The search covers 13 crystals of three elements, with a target maximum zone-centre phonon frequency without LO shift of 631.92 cm⁻¹ and a tolerance of 20.00 cm⁻¹. The maximum zone-centre phonon frequency without LO shift of one candidate at a time is calculated with MACE-MPA-0 in MACE. The table lists the volume per atom of the candidates, as obtained in earlier calculations.

| candidate | structure | volume per atom (Å³) |
|---|---|---|
| TaNbCo4 | R-3m | 12.8 |
| Si2GeP4 | P2_1/m | 21.9 |
| CuPdSn2 | P-3m1 | 20.1 |
| ScHfCu2 | P4/mmm | 17.1 |
| Sc4AlN5 | R-3m | 10.9 |
| TiTaB2 | R-3m | 11.8 |
| HfAlN | P31m | 13.0 |
| Cu2SeO | P-4m2 | 15.4 |
| NbRuMo | P3m1 | 16.0 |
| ZrSi5N8 | Pm | 11.6 |
| NbCuS3 | C2/m | 20.5 |
| Ca4BiAs | I4mm | 30.7 |
| TaRuS4 | P2_1/c | 16.8 |

Earlier results for crystals of three elements show that a larger volume per atom mostly comes with a lower maximum zone-centre phonon frequency without LO shift. This trend guides the choice of candidates.

For Cu2SeO, the first candidate, the maximum zone-centre phonon frequency without LO shift comes out as 369.00 cm⁻¹. With the result too low, the search turns to a smaller volume per atom. Sc4AlN5, with 10.9 Å³, gives 669.76 cm⁻¹. From a straight line through the last two results, the target corresponds to a volume per atom of about 11.5 Å³. The nearest candidate left is ZrSi5N8, with 11.6 Å³. It gives 937.56 cm⁻¹. With ZrSi5N8, the result moved away from the target instead of toward it. The volume per atom evidently does not account for everything, and the search continues. With the result too high, the search turns to a larger volume per atom. HfAlN, with 13.0 Å³, gives 352.82 cm⁻¹. The value lies below the target, so TiTaB2, whose volume per atom is smaller at 11.8 Å³, is calculated next. It gives 624.92 cm⁻¹. The result agrees with the target of 631.92 cm⁻¹ within the tolerance. The search ends with this crystal.